Matching a wanted degree of spin polarisation near the Fermi level within crystals that contain arsenic

To find which of 14 crystals that contain arsenic reaches a degree of spin polarisation near the Fermi level of 100.07 % (within 4.00 %), I ran PBE in Quantum ESPRESSO on one candidate after another.

The table below gives the known mean atomic mass of each candidate.

\begin{tabular}{lr}
\hline
candidate & mean atomic mass (u) \\
\hline
CrFeAs2 (P-3m1) & 64 \\
AlFeAsN (P3m1) & 43 \\
YFeAsS (P4/nmm) & 63 \\
TiFeAs (P-62m) & 60 \\
MgMnAs2 (R3m) & 57 \\
Cr2AsP (P-6m2) & 52 \\
BaMn2As2 (I4/mmm) & 79 \\
LaCo2As2 (I4/mmm) & 81 \\
CoAs (Pnma) & 67 \\
Y2AlCo2As (P4mm) & 66 \\
CrCuAs (P-62m) & 63 \\
LiFeAsO4 (I-4) & 29 \\
FePdAs (P-62m) & 79 \\
LiFeAs (P4/nmm) & 46 \\
\hline
\end{tabular}

I chose the next candidate using a trend from earlier results: for crystals that contain arsenic, a higher mean atomic mass mostly means a lower degree of spin polarisation near the Fermi level. First I calculated CoAs and got 11.82 %. To bring the value up, LiFeAsO4 is chosen for its lower mean atomic mass (29 u). Result: 99.47 %. So this crystal is the answer, after two runs.